Searching crystals that contain aluminium for a wanted band gap

There are 9 crystals that contain aluminium to choose from. We look for one with a band gap of 3.35 eV, within 0.10 eV. The band gap is calculated with PBEsol in CP2K 2026.2, one candidate at a time. Structure relaxation was done separately, with PBE. Each candidate comes with a known mean atomic mass. Here are the values.

| candidate | mean atomic mass (u) |
|---|---|
| TaNbAl2O8 (P2) | 37.98 |
| AlGa5As6 (Cm) | 68.76 |
| AlGaCdS4 (P2) | 48.19 |
| KAlMo2O8 (P-3m1) | 32.16 |
| Zr6AlSiC4 (P-6m2) | 54.20 |
| CrAl5CuW (P4/mmm) | 54.29 |
| AlRuBi2O6 (R3) | 64.20 |
| Sc4AlInN6 (Cmmm) | 33.81 |
| GaAlN2 (R-3m) | 31.18 |

Earlier data on crystals that contain aluminium help here. In these, the band gap is mostly smaller where the mean atomic mass is higher. This tells us which candidate to try. First comes AlGa5As6. The calculated band gap is 0.22 eV. The result is below the target. The next candidate should have a lower mean atomic mass. We take TaNbAl2O8, whose mean atomic mass is 37.98 u. It gives 3.28 eV. The value agrees with 3.35 eV within the tolerance. So this crystal is the one we wanted.